## A search among crystals of four elements for a chosen minimum direct gap

Calculations in GPAW with HSE06@PBE give the minimum direct gap of one candidate at a time. The search covers 9 crystals of four elements. The target is 3.9 eV, within 0.1 eV. The geometry was not relaxed here. That step used r2SCAN+D3(BJ) beforehand.

Known beforehand is the mean atomic mass of each candidate:

<table>
<tr><th>candidate</th><th>structure</th><th>mean atomic mass (u)</th></tr>
<tr><td>ZrHfSn2S8</td><td>Pm</td><td>64</td></tr>
<tr><td>ZrHf2SeS5</td><td>P3m1</td><td>76</td></tr>
<tr><td>Mo2TeSe2S</td><td>P3m1</td><td>85</td></tr>
<tr><td>W4TeSe4S3</td><td>P3m1</td><td>106</td></tr>
<tr><td>ZnCdH4O4</td><td>P2/m</td><td>25</td></tr>
<tr><td>InB5P3N3</td><td>Amm2</td><td>25</td></tr>
<tr><td>GeSnBi4Te8</td><td>Cm</td><td>146</td></tr>
<tr><td>ZrHfSnSe6</td><td>P3m1</td><td>96</td></tr>
<tr><td>Ga2In6Te3Se5</td><td>Pm</td><td>100</td></tr>
</table>

A rule from earlier results applies to crystals of four elements. Those with a higher mean atomic mass mostly have a smaller minimum direct gap. So the mean atomic mass guides the choice.

First up: Ga2In6Te3Se5, with a minimum direct gap of 0.8 eV. Below target, so the search turns to a lower mean atomic mass. ZnCdH4O4 has 25 u and gives 3.9 eV. It meets the tolerance. This crystal is the answer, found after two runs.